To find a crystal with a longitudinal speed of sound of 4.49 km/s, within 0.10 km/s, candidates from a set of 15 crystals of three elements are calculated one by one. The calculations use MACE-MPA-0 in MACE. Each candidate's mean atomic mass was available from the start and is listed below.

```
candidate                  mean atomic mass (u)
ZnFe6Ge (P2/m)                            59.13
Hf2BO (R-3m)                              95.95
CsAgO (Cmcm)                              85.59
V12Ga3Si (Fm-3)                           53.03
Mg3Te2Se (Imm2)                           67.85
Y4P2O3 (P-6m2)                            51.73
Ta2NbC3 (Immm)                            81.81
WPO5 (P4/nmm)                             42.12
Ba3Sc2O6 (I4/mmm)                         54.35
Y3InO6 (R3)                               47.75
Pd2SiGe (P2_1/m)                          78.39
Fe3NiPt (P2/c)                            84.26
LaAlO3 (cubic perovskite)                 42.78
Ti3AlN4 (R-3m)                            28.33
MgCr2Se4 (spinel)                         63.45
```

Among crystals of three elements, earlier results suggest that the longitudinal speed of sound mostly falls as the mean atomic mass rises. The search uses this to choose the next candidate. The search starts with Ba3Sc2O6, whose longitudinal speed of sound turns out to be 5.39 km/s. The last result is too high, so a crystal with a higher mean atomic mass is next: MgCr2Se4, whose mean atomic mass is 63.45 u. It gives 4.40 km/s. With this result the search is complete. It took two runs in total.